# Which of the crystals of space group Pm that contain selenium has the target effective hole mass?

The aim is to find, among 13 crystals of space group Pm that contain selenium, one whose effective hole mass is 0.25 mₑ to within 0.01 mₑ. Each candidate is calculated in turn with r2SCAN, using VASP. Earlier calculations give the band gap of each candidate, listed below.

| candidate | band gap (eV) |
|---|---|
| Zn2TeSe | 1.5 |
| Mg3ZnCd4Te5Se3 | 1.4 |
| Mg3Zn5Se8 | 2.3 |
| Sn2Pb2TeSeS2 | 0.3 |
| Bi4Se4I3Br | 1.8 |
| Zn2Hg2Se3S | 0.4 |
| ZnCd3Se4 | 1.2 |
| Sn4Te2SeS | 0.8 |
| Mg2BeCd2HgSe6 | 1.5 |
| MgZn3Cd4Te5Se3 | 1.2 |
| MgZn5TeSe3S2 | 1.4 |
| Zn3Cd3Te4SeS | 0.7 |
| Cd2Pb6Se5S3 | 0.9 |

In earlier results for crystals of space group Pm that contain selenium, the ones whose band gap is larger mostly have an effective hole mass that is larger, so the band gap is a useful guide here. To start, we calculate Sn4Te2SeS and get 0.30 mₑ. The value lies above the target, and Zn2Hg2Se3S, whose band gap of 0.4 eV is smaller, is tried next. The result is 0.15 mₑ. Following a straight line through the two latest results, we aim for a band gap of about 0.7 eV. That points to Zn3Cd3Te4SeS (0.7 eV), which gives 0.24 mₑ. So this is the one, and no further candidates need checking.